We next determine the thickness of a film with (100) faces that gives GeO2 (rutile) a band gap of 1.72 eV, within 0.04 eV, through a series of PBE calculations in CP2K. Runs are available at 4.4, 6.6, 8.9 and 11.1 Å and at no other settings.

Beginning at 4.4 Å, we find 2.35 eV. Because the first run was already at a limit of the range and came out too high, the remaining choices all fall on one side. 8.9 Å was next in line and produced 1.73 eV. This meets the target of 1.72 eV within the tolerance, which concludes the search.